Search over 10 crystals of space group P3m1 for a density of 5.658 g/cm³, within 0.200 g/cm³. Method: PBE+D3(BJ). Program: VASP. One candidate per run. Candidates and their known mean atomic mass:

```
candidate,mean atomic mass (u)
Nb3WSeS7,64
LaScTe3,113
GaIn2Se4,88
BiSb2Te3,139
V2Sn3Se2S8,58
TaSbF,107
Al4TeSe2S,53
WMoTeS3,84
Pt4SeS7,90
ZrSnTe2S2,88
```

Among crystals of space group P3m1, those with a higher mean atomic mass mostly have a higher density. The search uses this. First candidate: Pt4SeS7, with 8.502 g/cm³. The result is above the target. Al4TeSe2S has a lower mean atomic mass (53 u) and is tried next. It gives 3.517 g/cm³. The last two results, joined by a straight line, point to a mean atomic mass of about 69 u. Nb3WSeS7, at 64 u, is the closest left. It gives 5.673 g/cm³. This crystal meets the target. Done.